Here the goal is a minimum direct gap of 1.33 eV for SnO2 (Pbcn), within 0.02 eV, and the setting to vary is biaxial strain in the (010) plane. All runs use PBEsol in VASP. The available runs are at -2, -1, 0, +1 and +2 %, and computing at any other setting was not possible.

The first run, at 0 %, gives 1.22 eV. The result falls short, but one point can't tell which way to move. At −2 %, the second run gives 1.43 eV. From a linear estimate through the last two runs, the target should be near −1.0 %. The closest available setting, −1 %, gives 1.33 eV. That matches 1.33 eV within tolerance, so the search is done.